# The biaxial strain in the (10-10) plane required for a prescribed effective electron mass in ZnCO3 (R-3c)

Using VASP 6.6.1 at the mBJ level, I search for the biaxial strain in the (10-10) plane that brings the effective electron mass of ZnCO3 (R-3c) to 0.929 mₑ, with a tolerance of 0.005 mₑ. The geometries come from an earlier relaxation with PBE, not from the method used for the properties. Calculations were feasible at -3, -1.5, 0, +1.5 and +3 % and at no other setting.

A first calculation at 0 % results in 0.871 mₑ. The value lies below the target. With only one point I cannot tell the direction, so I try +1.5 % next and obtain 0.866 mₑ.

I reverse direction and go to -1.5 %, because the last step went the wrong way. It gives 0.893 mₑ. The change was in the right direction yet too small. I move further, to -3 %, and obtain 0.928 mₑ. The result agrees with 0.929 mₑ within the tolerance, which concluded the search. In total I made four runs.